Finding the strain along [1-100] under uniaxial stress that gives GeO2 (P3_221) the wanted volume per atom

Using WC in SIESTA, we look for the strain along [1-100] under uniaxial stress at which GeO2 (P3_221) reaches a volume per atom of 13.208 Å³, allowing 0.008 Å³ either way. Only a fixed set of settings is available for runs, namely -1.5, -0.75, 0, +0.75 and +1.5 %.

The first run, at 0 %, gives 13.252 Å³. We know that stretching a crystal usually gives it more volume. With the current value too high, that points toward −1.5 %, which comes out at 13.163 Å³. A straight line through the last two runs reaches the target at about −0.74 %. The nearest available setting is −0.75 %, which gives 13.204 Å³. With that, the result is inside the tolerance and no further runs are needed.